**Screening crystals of three elements by minimum direct gap**

Our aim is a crystal with a minimum direct gap of 1.02 eV, within 0.20 eV, among 13 crystals of three elements. We calculate candidates one after the other with r2SCAN in VASP. Earlier calculations give the formation energy for each candidate, as the table lists.

```
candidate  structure  formation energy (eV/atom)
Cs2IBr        P4/mmm                       -2.00
Y4P2Te3        P-43m                       -1.02
CsBiF4          R-3m                       -2.75
Ge4Se7S           C2                       -0.32
Zr4TiO10        Immm                       -3.60
Cs2ZrI6        Fm-3m                       -1.64
NaCaP          P-62m                       -0.97
Si4GeSn         Imm2                        0.07
ScAlO3        I4/mcm                       -3.44
CsCdP         P4/nmm                       -0.46
Ag3BiS3          R3c                       -0.22
ZrSi4C5          R3m                       -0.21
Pb2OF2      P4_2/nmc                       -2.14
```

The choice follows a trend from earlier results for crystals of three elements: where the formation energy is higher, the minimum direct gap is mostly smaller. We start with Ge4Se7S, which gives 2.30 eV. We are above the target and move to a higher formation energy: Si4GeSn, at 0.07 eV/atom, yields 0.61 eV. The linear estimate through the last two points is a formation energy of -0.02 eV/atom. The nearest candidate still open is ZrSi4C5, with -0.21 eV/atom. The result is 0.97 eV. The result identifies this crystal as the one sought, which completes the search.